**Searching crystals that contain selenium for a chosen band gap**

Let's find which of 14 crystals that contain selenium reaches a band gap of 1.270 eV, within 0.090 eV. The band gap of each candidate comes from v2-sregTM in VASP, one at a time. The structures weren't relaxed again. They had been relaxed with r2SCAN before. Here's the mean atomic mass of each candidate, known before we start.

\begin{tabular}{lrr}
\hline
candidate & structure & mean atomic mass (u) \\
\hline
Cu3AsSe4 & I-42m & 72.7 \\
LiInSe2 & R-3m & 69.9 \\
PdPt3Se8 & R-3 & 110.3 \\
Mg2TeSe & P3m1 & 63.8 \\
Ca2TeSe & P-6m2 & 71.7 \\
InAgSe2 & Amm2 & 95.2 \\
Nb4Se3S & P-6m2 & 80.1 \\
YSe & rock salt & 83.9 \\
ZrZnCu2Se4 & I-42m & 74.9 \\
Al3AuAs2Se2 & P-4m2 & 73.2 \\
Al3CuAs2Se2 & P-4m2 & 56.5 \\
Zn2TeSe & P3m1 & 84.3 \\
LiAl3As2Se2 & P-4m2 & 49.5 \\
TiSe & NiAs type & 63.4 \\
\hline
\end{tabular}

So for crystals that contain selenium, the earlier results suggest a rule: when the mean atomic mass is higher, the band gap is mostly smaller. We use that to pick candidates. So we try Nb4Se3S first, and the band gap is 0.000 eV. We're under the target, so the next candidate should have a lower mean atomic mass. Al3CuAs2Se2 has 56.5 u, and it comes out at 1.212 eV. This result falls within the tolerance, which makes this crystal the one being looked for.